How the uniaxial stress of PdSeS (Pca2_1) depends on strain along [010] under uniaxial stress

The question is at which strain along [010] under uniaxial stress the uniaxial stress of PdSeS (Pca2_1) reaches 0.26 GPa, within 0.03 GPa. I answered it with rev-vdW-DF2 calculations in VASP. The settings available to me are -3, -1.5, +1.5 and +3 %, and nothing in between.

The first run, at −3 %, gives −0.39 GPa.

Right now the value is too low. Since more stretching needs more tensile stress, I moved to +1.5 %. The value there is 0.27 GPa.

That is within the tolerance, so the search stops here.

For exactly 0.26 GPa, interpolation between the runs gives about +1.43 %.